Using optB88-vdW in CP2K, the lattice parameter b of HfTi4N5 (Immm) is calculated at several values of the pressure until it comes to 4.308 Å, within 0.002 Å. The available settings are 0, 2, 4 and 8 GPa. Runs at other values are not possible.

Run 1 is at 0 GPa. It gives 4.319 Å. The value so far is too high. Since pressure usually shortens the lattice parameters, the next setting should lie on the side that corrects this, so the next run uses 4 GPa. It gives 4.298 Å.

A linear estimate through the two latest runs points to about 2.1 GPa. Taking the nearest setting, 2 GPa, we obtain 4.308 Å. With this, the target 4.308 Å is met within the tolerance. The search is complete.